Sought: the biaxial strain in the (0001) plane that brings the volume per atom of ZrHf (WC type) to 21.59 Å³, within 0.05 Å³. Each run uses LDA in SIESTA 5.4.2. Runs are restricted to -1, 0, +1 and +2 %, and the search is confined to these settings.

First, +1 %: the run gives 21.45 Å³. It is known that stretching a crystal usually gives it more volume. Because the current value is too low, the next run used +2 % and obtained 21.69 Å³. No setting reaches the target. The neighbouring settings +1 % and +2 % bracket 21.59 Å³, but neither result is within the tolerance. The closer one is +2 %, at 21.69 Å³, and a straight line between the two results would reach the target at about +1.6 %.